### Effect of share of Co replaced by Pd on the formation energy of TiV3Co4Si4 (Pm)

The aim is to find the share of Co replaced by Pd at which the formation energy of TiV3Co4Si4 (Pm) reaches -0.7104 eV/atom, within 0.0030 eV/atom. This is determined by calculations with PBEsol in GPAW 26.7.0. Results may be obtained at 0, 25, 50, 75 and 100 %, but not at intermediate or other settings.

Starting at 25 %, the calculation gives -0.6837 eV/atom. This value is too high, and a single run does not show which way to go. A second run is therefore made at 50 %, giving -0.6631 eV/atom. The previous step took the value away from the target. On the other side, at 0 %, the result is -0.7087 eV/atom. As this is within the tolerance of the target value, no further runs were made. The search required three runs.

A complete list of the runs, in the order in which they were made, is given in the table below.

```
share replaced (%)  formation energy (eV/atom)
25                                     -0.6837
50                                     -0.6631
0                                      -0.7087
```